Locating a crystal with a chosen maximum zone-centre phonon frequency without LO shift among crystals of the Cu3Au type

Aim of this experiment: find, among 13 crystals of the Cu3Au type, one with a maximum zone-centre phonon frequency without LO shift of 206.0 cm⁻¹ (tolerance 8.0 cm⁻¹). Method: SevenNet-l3i5 in SevenNet, one candidate after the other. We already know the mean atomic mass of all candidates, as listed here.

```
candidate	mean atomic mass (u)
Pd3Ru	105.08
YIn3	108.34
Cu3Pt	96.43
HfCo3	88.82
Cu3Au	96.90
ScGa3	63.53
Co3Pt	92.97
Fe3Si	48.91
ScAl3	31.48
HfRh3	121.81
ScIn3	97.35
Ni3Si	51.04
ZnCd3	100.65
```

For crystals of the Cu3Au type, earlier results indicate that the maximum zone-centre phonon frequency without LO shift is mostly lower when the mean atomic mass is higher. The next candidate is chosen with this in mind.

Run 1: Ni3Si, which gives 307.3 cm⁻¹. The value exceeds the target. A candidate with a higher mean atomic mass is Co3Pt (92.97 u), and its result is 220.1 cm⁻¹. A straight line through the two latest points gives a mean atomic mass of about 99.75 u. The nearest candidate left is ZnCd3 (100.65 u), which gives 113.2 cm⁻¹. From a linear estimate through the two most recent results, the target should lie at a mean atomic mass of about 93.98 u. The next candidate is Cu3Pt, with 96.43 u, and it gives 224.6 cm⁻¹. The result is above the target. We therefore choose a candidate with a higher mean atomic mass, namely ScIn3 (97.35 u), and obtain 133.3 cm⁻¹. We are below the target and go to a lower mean atomic mass: the calculation for Cu3Au, with a mean atomic mass of 96.90 u, yields 201.7 cm⁻¹. The search is complete: this is the crystal we were after, found after six runs.